Candidate search by minimum direct gap across crystals of two elements

This memo reports a search among 9 crystals of two elements for one with a minimum direct gap of 1.71 eV, to within 0.20 eV. Candidates are calculated one after another with r2SCAN+rVV10 using VASP 6.6.1. Relaxation of the crystal structures had been carried out with r2SCAN+D3(BJ) beforehand.

Already available for all candidates is the mean atomic mass, shown below.

```
candidate,structure,mean atomic mass (u)
InTe,P-6m2,121.21
Sb2S3,C2/m,67.94
BiCl,C2/m,122.22
SiCl3,C2/m,33.61
LiCl,I4/mmm,21.20
Bi2Se3,R-3m,130.97
BiBr,C2/m,144.44
InSe,C2/m,96.90
BiI,C2/m,167.94
```

Within crystals of two elements, the mean atomic mass and the minimum direct gap have tended to move in opposite directions: those with a higher mean atomic mass mostly have a smaller minimum direct gap. This informs the choice.

1. A first calculation for BiBr returns 0.94 eV.
2. The value is below target. A lower mean atomic mass should help, so Bi2Se3 (mean atomic mass 130.97 u) was run next and gives 0.59 eV.
3. Against expectation, Bi2Se3 lands further from the target. Mean atomic mass alone does not decide the outcome, and the search goes on. Next, InSe, picked for its lower mean atomic mass of 96.90 u because the last value was too low. It returns 1.62 eV.

Target of 1.71 eV met. This crystal is the one the search was after.